### Volume per atom of SiGe (zinc blende) as a function of share of Ge replaced by Sn, and where it meets the target

The question here is at which share of Ge replaced by Sn the volume per atom of SiGe (zinc blende) reaches 24.130 Å³, within 0.300 Å³. I answered it with PET-OMAD-S calculations in UPET 0.3.1. I should say that runs are possible at 0, 25, 50, 75 and 100 % and at nothing in between.

At 75 %, the first calculation gave 25.406 Å³. That is too high, and from one run alone it isn't clear which way to go, so the second run was at 50 %. It gave 23.958 Å³. With 23.958 Å³ at 50 %, the target is met. In all, this took two runs.